### Selecting from crystals that contain yttrium by their minimum direct gaps

The task is to find, among 9 crystals that contain yttrium, one whose minimum direct gap is 1.427 eV within 0.100 eV. Candidates are calculated one by one with LDA, using VASP. Earlier calculations give the mean nearest-neighbour distance of each candidate, as listed in the following table.

\begin{tabular}{lrr}
\hline
candidate & structure & mean nearest-neighbour distance (Å) \\
\hline
Y2ScAlO6 & P-6m2 & 1.993 \\
YScIn2N4 & P2/m & 2.287 \\
LaYMgO4 & I4mm & 2.050 \\
Y2GaInS6 & P-6m2 & 2.489 \\
YScAlN3 & P3m1 & 2.194 \\
LaYAl2O6 & R32 & 1.968 \\
LaYAl2O6 & P4/mmm & 1.990 \\
Y2O3 & P-3m1 & 2.241 \\
YNbGe2O8 & I-4 & 1.830 \\
\hline
\end{tabular}

For crystals that contain yttrium, earlier results link a larger mean nearest-neighbour distance to a smaller minimum direct gap in most cases. The choice of the next candidate follows this rule. We begin with LaYAl2O6 (R32), which gives 4.536 eV. With the last value too high, Y2GaInS6 is taken next, as its mean nearest-neighbour distance (2.489 Å) is larger. The calculation yields 0.398 eV. Drawing a straight line through the last two points, one expects the target at a mean nearest-neighbour distance of roughly 2.359 Å. The nearest remaining crystal is YScIn2N4, with 2.287 Å, which yields 2.148 eV. In this case the search yields no crystal that meets the requirement. According to the calculations and the rule that directed the choice of candidates, the mean nearest-neighbour distance sought lies between 2.287 Å and 2.489 Å. None of the untried crystals has a value there. The closest of the results, 2.148 eV, was obtained for YScIn2N4 in the course of three runs.